Finding the pressure at which the band gap of FeC5O5 (C2/c) is 3.346 eV, within 0.010 eV, took several LDA calculations in GPAW, which I describe below. The geometries come from an earlier relaxation with r2SCAN+D3(BJ), not from these calculations. The settings open to us are 0, 1.5, 3 and 6 GPa, and no other values can be run.

The first setting was 0 GPa, with a result of 3.553 eV. Because the run at the end of the range already gave too high a value, the remaining candidates all lay on one side of it. Of those, 1.5 GPa was next, and it gave 3.461 eV. The last two runs, joined by a straight line, point to about 3.4 GPa. I ran the nearest setting available, 3 GPa, which came out at 3.409 eV. A straight line through the last two runs reaches the target at about 4.8 GPa, and the nearest setting available is 6 GPa, which gave 3.345 eV. This run, at 6 GPa, gave 3.345 eV, which is close enough to 3.346 eV, and so four runs were enough.